How to pick, from crystals that contain antimony, a crystal with a given formation energy

Here we search among 10 crystals that contain antimony for a crystal with a formation energy of -0.68 eV/atom, give or take 0.03 eV/atom. Each candidate is calculated separately with vdW-DF3-opt2 in Quantum ESPRESSO 7.5.

We already know the mean atomic mass for all candidates, and it is listed below.

| candidate | structure | mean atomic mass (u) |
|---|---|---|
| AlGaSbP | P3m1 | 62.4 |
| ZnSiSbP | I2_12_12_1 | 61.5 |
| BaCaLi2Sb2 | P-3m1 | 72.5 |
| Al3B3SbP2N3 | P31m | 28.3 |
| InSb | wurtzite | 118.3 |
| Al3B3Sb2PN3 | P31m | 35.8 |
| ZnSiSbAs | I2_12_12_1 | 72.5 |
| Ga2In4Sb3As3 | P3m1 | 99.1 |
| Al3Ga2InSb6 | P3m1 | 88.8 |
| ZnSiBiSb | I2_12_12_1 | 106.1 |

To choose among the candidates, we rely on earlier results for crystals that contain antimony. In those, a higher mean atomic mass has mostly been accompanied by a higher formation energy.

For ZnSiBiSb, the first candidate, the result is 0.15 eV/atom. To bring the value down toward the target, we pick a crystal with a lower mean atomic mass, namely Al3B3Sb2PN3 with 35.8 u. It yields -0.45 eV/atom. This is too high, so we next try a crystal with a lower mean atomic mass: Al3B3SbP2N3, whose mean atomic mass is 28.3 u. It gives -0.66 eV/atom. That is close enough to -0.68 eV/atom, which makes this crystal the one we wanted. We needed three runs to find it.